The task was to find which of 15 crystals that contain indium had a band gap of 1.34 eV, within 0.05 eV. The band gap was calculated with RPBE in GPAW 26.7.0 for one candidate at a time. The geometries came from an earlier relaxation with PBEsol.

The table below gives the mean atomic mass of every candidate, which was known beforehand.

| candidate | mean atomic mass (u) |
|---|---|
| InAuAsCl (R3m) | 106 |
| Mn3In2Ru3C2 (P4mm) | 72 |
| InNiAu (P6_3/mmc) | 123 |
| In2Au2Te3O3 (C2) | 105 |
| AlIn2Bi3 (P3m1) | 147 |
| AlInAsP (Pmm2) | 62 |
| Ga2InAsP2 (P3m1) | 65 |
| AlInAs2 (R3m) | 73 |
| In3CuAs2Se2 (P-4m2) | 89 |
| YIn3N4 (Pmmm) | 61 |
| AlGaIn2Sb4 (P-42m) | 102 |
| AlGaInN3 (P2_1) | 42 |
| AlGa3In2N6 (P31m) | 46 |
| Ga3InAs4 (P-4m2) | 78 |
| Al2In2SbP3 (Amm2) | 62 |

The choice of the next candidate followed earlier results for crystals that contain indium, in which a higher mean atomic mass was mostly accompanied by a smaller band gap.

The search began with Ga2InAsP2. Its band gap was calculated as 0.87 eV. That was too low, so a crystal with a lower mean atomic mass came next: AlGaInN3, whose mean atomic mass was 42 u. It gave 1.80 eV. A straight line through the last two results put the target at a mean atomic mass of about 53 u. Of the candidates left, AlGa3In2N6 came nearest, at 46 u, and it gave 1.36 eV. This was the crystal we had been looking for, and the search ended there.